Task: find the shear strain between [001] and [110] that brings the minimum direct gap of MgO (rock salt) to 4.62 eV. The result may deviate by 0.01 eV. We compute with PBEsol in GPAW. We can run the calculation at 0, +1.8, +3.6 and +5.4 %, and at no other setting.

First run: at +1.8 %, the value is 4.55 eV. The value lies below the target. The direction is not yet known. So we try 0 %, which gives 4.62 eV. This is close enough. The search is complete after two runs.